At what thickness of a film with (11-20) faces does Zn2SeS (P3m1) have a minimum direct gap of 4.0 eV, within 0.1 eV? Calculations with HSE06@PBE in GPAW answer this. The geometries used here come from an earlier relaxation with PBE. Calculations are available only at the following settings: 3.9, 5.9, 7.9 and 9.9 Å.

The first run, at 9.9 Å, gives 3.1 eV. Too low a value at the very first setting, which lies at one end of the range, leaves settings on one side only. Of these, 5.9 Å is tried next and gives 3.5 eV. The direction was right but the step too small. At 3.9 Å, further on, the result is 3.9 eV. Here the result is close enough to 4.0 eV to fall within the tolerance, which ends the search.